The question taken up next concerns Cs2SnI5Cl (I4mm): which pressure gives it a mean nearest-neighbour distance of 3.0308 Å, to within 0.0060 Å? It is settled by calculations with PET-OMat-S in UPET. Calculations are available at 0, 1, 2 and 4 GPa and at no other settings.

A first calculation is made at 4 GPa and returns 2.9909 Å. The value so far is too low. Since pressure usually brings the atoms closer together, the next setting is 2 GPa, which gives 3.0335 Å. The target of 3.0308 Å is thereby met within the tolerance, after two runs in all.